For NbSi3Ge2C2 (P3m1), the pressure that brings the lattice parameter a to 3.0181 Å within 0.0020 Å was sought through calculations with PET-OMat-S in UPET. Runs are restricted to the settings 0, 2, 4 and 6 GPa.

The search was begun at 0 GPa, where 3.0638 Å was obtained. Because pressure usually shortens the lattice parameters, a value that is too high indicates on which side the next setting should lie. Accordingly, 2 GPa was tried, with a result of 3.0474 Å. A linear estimate from the last two runs places the target near 5.6 GPa. The run was made at 6 GPa, the closest setting available, and gave 3.0186 Å. This meets the target of 3.0181 Å: at 6 GPa, 3.0186 Å is obtained. The search required three runs.